We have 10 crystals of three elements and want the one whose elastic constant C11 is 19 GPa, give or take 3 GPa. Using PBE+D3(BJ) in VASP, we compute the elastic constant C11 candidate by candidate. Earlier calculations give us the volume per atom of every candidate, listed below.

| candidate | structure | volume per atom (Å³) |
|---|---|---|
| As2Te2Se | R3m | 25.2 |
| Ga2TeSe | P6_3mc | 27.2 |
| HgPbSe2 | R3m | 32.0 |
| K3HI2 | P4/mmm | 41.6 |
| ZnSnBr6 | R3 | 29.4 |
| Ca2BrCl3 | P3m1 | 28.5 |
| SnPbI6 | R3 | 40.9 |
| ZrSnTe | P4/nmm | 23.7 |
| PtAsBr | P3m1 | 22.0 |
| Ga4Te3S | P3m1 | 27.8 |

For crystals of three elements, earlier results suggest a simple rule: a larger volume per atom mostly means a lower elastic constant C11. We follow it here. Starting with Ga2TeSe, we get 78 GPa. Since the result is above the target, we pick SnPbI6, with a larger volume per atom of 40.9 Å³. Result: 20 GPa. This crystal meets the target, and we stop after two runs.